The mean nearest-neighbour distance of CdCl2 (R-3m) as a function of biaxial strain in the (0001) plane

The aim of this series is to determine at which biaxial strain in the (0001) plane the mean nearest-neighbour distance of CdCl2 (R-3m) reaches 2.6667 Å, within 0.0010 Å. Calculations with PBE+D3(BJ) in GPAW are used to answer this. The runs are restricted to -1.2, 0, +1.2 and +2.4 %, and no other settings are available.

The initial run was made at 0 % and produced 2.6477 Å.

The value obtained so far is too low. Since stretching a crystal usually moves its atoms apart, the next run was made at +2.4 %, which gives 2.6665 Å. This lies within the tolerance of the target, and the search is concluded after two runs.